For Ba3BiN (Pm-3m), we seek the share of Ba replaced by Ca at which the density comes to 4.8 g/cm³ within 0.1 g/cm³, using PBE+D4 calculations in CP2K. Calculations are available only at 0, 33.3, 66.7 and 100 %, so the answer must be chosen from these settings.

The first run, at 0 %, gives 6.1 g/cm³. The opening run, at the outermost setting, returned a value that is too high. The remaining candidates all lie on one side of it, so 33.3 % follows, with a result of 5.7 g/cm³. Moving on in the same direction to 66.7 % gives 5.3 g/cm³, since the previous step had not gone far enough. The change was in the right direction yet fell short, and 100 % is tried next, with 4.8 g/cm³ as the result. The result is within the tolerance, which ends the search after four runs.